### HfSi (NiAs type): adjusting pressure to reach a chosen lattice parameter a

The question here is which pressure gives HfSi (NiAs type) a lattice parameter a of 3.654 Å, within 0.004 Å. We calculate the lattice parameter a with PBE, using Quantum ESPRESSO. We can only run the calculations at 0, 1.5, 3, 4.5 and 6 GPa.

We start at 3 GPa and obtain 3.696 Å. The current value is too high, and pressure usually shortens the lattice parameters. The next setting is therefore 4.5 GPa. It returns 3.675 Å. A linear estimate from the last two points puts the target at about 6.0 GPa. The closest setting available is 6 GPa, and it yields 3.655 Å. Since the value is within the tolerance, the search ends.